Which of 11 crystals of three elements has a density of 6.403 g/cm³, within 0.200 g/cm³? The density is calculated for one candidate at a time with PBEsol in VASP 6.6.1. The mean atomic mass of each candidate is already known and is listed below.

```
candidate	mean atomic mass (u)
HfAlC2 (P4/mmm)	57.4
Al5Cu4Ag3 (Cmm2)	59.4
ZrNb2N3 (P4/mmm)	53.2
NiSO4 (Cmcm)	25.8
CoNi2Pd (R3m)	70.7
TiNiSi (P-62m)	44.9
FeCoPd2 (Heusler)	81.9
TaV3O8 (Cmmm)	38.5
MgBi2O6 (P-42_1m)	59.8
TaCo6Mo (P4/mmm)	78.8
Ti3SbO2 (P-3m1)	49.6
```

For crystals of three elements, earlier calculations indicate that the density is mostly higher where the mean atomic mass is higher. The selection of candidates follows this trend.

1. CoNi2Pd is taken first. Its density is 10.099 g/cm³.
2. The value lies above the target, so TiNiSi, whose mean atomic mass of 44.9 u is lower, is calculated next, giving 5.826 g/cm³.
3. The straight line through the two most recent results meets the target at a mean atomic mass of about 48.4 u. Nearest of the rest is Ti3SbO2, at 49.6 u, with a result of 6.530 g/cm³.

The target is met by Ti3SbO2, at 6.530 g/cm³, after three runs.